For ScZnInO4 (R3m), the biaxial strain in the (0001) plane is sought at which the volume per atom equals 13.40 Å³ within 0.02 Å³. The search uses PBE as implemented in VASP 6.6.1. The set of permitted settings is limited to -1, 0, +1 and +2 %, and any run must use one of these.

The search begins at 0 %, where the value is 13.09 Å³. It is known that stretching a crystal usually gives it more volume. With the present value too low, the search therefore moves to +1 %, which returns 13.24 Å³. On a linear estimate from the two most recent runs, the target lies near +2.1 %. A run at +2 %, the nearest available setting, gives 13.39 Å³. That lies within tolerance of the target of 13.40 Å³, and the search stops after three runs.